For MoP (WC type), I searched for the strain along [0001] under uniaxial stress that gives a volume per atom of 14.934 Å³ within 0.007 Å³, using calculations with optB88-vdW in SIESTA. Runs were possible only at -0.8, 0, +0.8 and +1.6 %, so I had to choose from these values.

At 0 %, where I began, the value came out as 14.846 Å³.
Because stretching a crystal usually gives it more volume, and my value was too low, I tried +0.8 % next and obtained 14.887 Å³.
A linear estimate from the last two runs put the target at about +1.72 %. I could not use that value exactly, so I ran +1.6 % instead and obtained 14.934 Å³.
The result is within the tolerance, which ended the search after three runs.

The table below lists all of my runs in the order I made them.

| strain (%) | volume per atom (Å³) |
|---|---|
| 0 | 14.846 |
| 0.8 | 14.887 |
| 1.6 | 14.934 |